I looked for the biaxial strain in the (001) plane that gives TiAlPt2 (P4/mmm) a density of 13.33 g/cm³, allowing 0.03 g/cm³ either way. The calculations use r2SCAN in VASP. The available runs cover -3, -2, -1 and 0 % and nothing in between.

At -2 % the result is 13.25 g/cm³.

At this point the value was too low, and it is known that stretching a crystal usually lowers its density. Following that, I tried -3 %, which gave 13.38 g/cm³.

The search ends without a match. The target, 13.33 g/cm³, falls between the results for the neighbouring settings -3 % and -2 %, and neither of them is close enough. I list -3 % as the nearest, with 13.38 g/cm³. Interpolating linearly between the two, I would expect the target at about -2.6 %.